**Target lattice parameter c for BaSrTi2O6 (Pm): a search over the pressure**

To find the pressure for which the lattice parameter c of BaSrTi2O6 (Pm) is 7.9379 Å (within 0.0080 Å), I ran a series of PBE calculations in GPAW 26.7.0. Only 0, 2, 4 and 6 GPa can be used as settings.

Starting at 0 GPa, I obtain 8.0580 Å. I found the value to be too high. As pressure usually shortens the lattice parameters, the next setting to try was 4 GPa, and it gave 7.9416 Å. The value is within the tolerance, so the search was complete after two runs.